# Finding the biaxial strain in the (111) plane that gives Zn3O4 (Fd-3m) the density we want

We run MACE with MACE-MPA-0 on Zn3O4 (Fd-3m) and change the biaxial strain in the (111) plane until the density lands on 5.43 g/cm³, within 0.01 g/cm³. Here the calculations cover -1.2, 0, +1.2 and +2.4 % and no other settings.

At 0 %, our first calculation gives 5.57 g/cm³.

Right now we are too high. Here the physics helps: stretching a crystal usually lowers its density. That points us to +2.4 %, which gives 5.43 g/cm³.

This one lands close enough to 5.43 g/cm³, inside the tolerance, and the search ends.